## Setting the volume per atom of Li2TaNbO6 (R-3) by pressure

For Li2TaNbO6 (R-3), we look for the pressure that brings the volume per atom to 10.4 Å³, to within 0.1 Å³, using PBE calculations in VASP. For this, the options are 0, 2, 4 and 8 GPa, with nothing outside that list.

Run one is at 0 GPa and comes out at 10.9 Å³.
The value so far is too high. Since pressure lowers the volume per atom, the next run uses 2 GPa, which gives 10.7 Å³.
Using a straight line through the two latest runs, the estimate is about 5.0 GPa. The nearest setting available is 4 GPa. Result: 10.6 Å³.
A straight line through the last two runs reaches the target at about 8.0 GPa. The nearest available setting is 8 GPa, which gives 10.3 Å³.
This is close enough to 10.4 Å³, and the search ends.